Search over thickness of a film with (11-20) faces for a prescribed surface energy of Zn2CdO3 (P3m1)

At which thickness of a film with (11-20) faces does the surface energy of Zn2CdO3 (P3m1) come to 0.658 J/m² within 0.003 J/m²? This was determined from a series of PBE calculations performed with VASP 6.6.1. Runs are available at 5.1, 6.7, 8.4 and 10.1 Å and at no other settings.

The initial setting of 10.1 Å results in 0.635 J/m².

An undershoot at the very first run, which used the outermost setting, leaves a single direction open. Moving one step in that direction, to 8.4 Å, gives 0.653 J/m².

The previous step fell short of the target while moving the right way. The next setting, 5.1 Å, gives 0.724 J/m².

As the target falls between the results for 5.1 Å and 8.4 Å, the next run was placed at 6.7 Å. The value obtained is 0.660 J/m².

With the target of 0.658 J/m² now matched within the tolerance, the search ends after four runs.